## Finding a crystal with a wanted substitution energy among indium-doped crystals

We are looking for a crystal among 15 indium-doped crystals whose substitution energy is 1.0 eV, to within 0.1 eV. Each candidate is calculated with LDA in the unnamed code, one after the other.

Below are the values of change in volume per atom for all candidates, as obtained in earlier calculations.

| candidate | crystal structure | defect | change in volume (%) |
|---|---|---|---|
| MgSc4Al2Cd | R-3m | In-doped, cell of 32 atoms | -0.03 |
| Ti2Ga | P6_3/mmc | In-doped, cell of 36 atoms | 1.28 |
| SiGe9 | R3m | In-doped, cell of 40 atoms | 1.11 |
| Co3Pd | Pmm2 | In-doped, cell of 32 atoms | 1.06 |
| VZn3 | Cu3Au type | In-doped, cell of 32 atoms | 1.78 |
| BaSrNb2O6 | Fm-3m | In-doped, cell of 30 atoms | 1.42 |
| Pt2SiGe | Pmc2_1 | In-doped, cell of 32 atoms | 1.06 |
| CdPbTe2 | R-3m | In-doped, cell of 28 atoms | -1.06 |
| Ti2Ag | I4/mmm | In-doped, cell of 27 atoms | 0.87 |
| RuSi | CsCl type | In-doped, cell of 32 atoms | 1.79 |
| MoN | P6_3mc | In-doped, cell of 32 atoms | 1.67 |
| Si3Ge3N8 | Imm2 | In-doped, cell of 28 atoms | 3.50 |
| Si3Ge3Sn2C2 | R3m | In-doped, cell of 30 atoms | -0.05 |
| HfMnO3 | R3c | In-doped, cell of 40 atoms | 1.80 |
| AlAgTe2 | I-42d | In-doped, cell of 40 atoms | 0.96 |

Among indium-doped crystals, a larger change in volume per atom has mostly gone together with a higher substitution energy in earlier results. That trend helps decide which candidate to try next.

A first run for In-doped SiGe9 yields 0.8 eV. This falls short of the target. A candidate with a larger change in volume per atom is needed, and In-doped BaSrNb2O6, with a change in volume per atom of 1.42 %, gives 3.2 eV. The result is above the target, which points to a crystal with a smaller change in volume per atom. Next is In-doped Ti2Ga (1.28 %), giving 1.0 eV. This is within the tolerance, so this crystal is the one sought.